The task is to find a crystal with a mean nearest-neighbour distance of 2.02 Å, within 0.03 Å, among 11 crystals that contain aluminium. Each candidate is calculated separately with SevenNet-0 in SevenNet. The candidates and their known mean atomic masses appear in the table.

| candidate | mean atomic mass (u) |
|---|---|
| AlGaInN3 (Cc) | 42 |
| ZrAl2PbO6 (P4/mmm) | 45 |
| GdMn2AlAs (I4mm) | 74 |
| AlIn3C2O2 (P3m1) | 53 |
| Zr10Al3P3 (P-62m) | 68 |
| AlGaIn2N4 (Pm) | 48 |
| YScAl2As4 (I4/mmm) | 61 |
| TaAlO4 (C2/c) | 45 |
| Mn2AlCo (F-43m) | 49 |
| AlIn2Sb2As (P3m1) | 96 |
| AlAs (zinc blende) | 51 |

In earlier results for crystals that contain aluminium, the mean atomic mass and the mean nearest-neighbour distance mostly rise together, so a higher mean atomic mass points to a larger mean nearest-neighbour distance. This rule informs the choice.

For TaAlO4, the first candidate, the calculation yields 1.89 Å. Too low a result points to a crystal with a higher mean atomic mass. The choice is AlAs, with 51 u. It yields 2.48 Å. Since the value is too high, the next candidate should have a lower mean atomic mass. For AlGaIn2N4 (48 u), the result is 1.99 Å. This value is close enough to the target of 2.02 Å. The search among the crystals ends here.